# Finding the thickness of a film with (110) faces that gives CdCN2 (I-42d) a set electron affinity

The aim is to find the thickness of a film with (110) faces that gives CdCN2 (I-42d) an electron affinity of 3.37 eV, to within 0.03 eV. We run calculations with WC in SIESTA to find it. The runs are limited to 3.4, 6.9, 10.3 and 13.8 Å.

The first result, at 13.8 Å, is 3.48 eV.

The search started at one end of the range, and the result was too high. That leaves only the settings on one side. I chose 6.9 Å for the next run. The result was 3.39 eV. That is close enough to the target of 3.37 eV. The search stops here.